Our aim was to identify, among 9 crystals that contain titanium, a crystal with a density of states near the Fermi level of 1.00 states/eV per atom to within 0.03 states/eV per atom. Each candidate's density of states near the Fermi level was calculated in turn with PBEsol in ABINIT. As a starting point, the mean nearest-neighbour distance of each candidate, obtained in earlier calculations, is given in the table below.

| candidate | mean nearest-neighbour distance (Å) |
|---|---|
| ScTi5 (P-62m) | 2.8633 |
| TiCu2AgMo (I4mm) | 2.6723 |
| TiAl2Cu (R3m) | 2.6572 |
| TiAl (CsCl type) | 2.7330 |
| TiTa3C4 (I4/mmm) | 2.1944 |
| Hf3TiC4 (Pmmm) | 2.2499 |
| TiH2 (fluorite) | 1.8947 |
| TiTa2SiC2 (I4mm) | 2.2214 |
| TiS (NiAs type) | 2.4482 |

Since earlier work on crystals that contain titanium found that a larger mean nearest-neighbour distance usually accompanies a higher density of states near the Fermi level, the candidates were chosen with this in mind.

The first candidate was TiS, whose density of states near the Fermi level came out as 0.57 states/eV per atom.

That was lower than wanted, so the search continued with ScTi5, which has a larger mean nearest-neighbour distance at 2.8633 Å. Its result was 1.00 states/eV per atom.

That matches the target of 1.00 states/eV per atom, and the search was complete.